At what pressure does Si (diamond) reach a change in volume per atom of -1.516 %, to within 0.200 %? Calculations with PBE in ABINIT answer this. Any answer must be taken from the settings that can actually be run, which are 1.5, 3, 4.5 and 6 GPa.

The first run, at 3 GPa, gives -3.126 %.

That falls short of the target. To find out which way to go, we add a run at 1.5 GPa, and it gives -1.626 %.

That is close enough to the target of -1.516 %, and the search stops after two runs.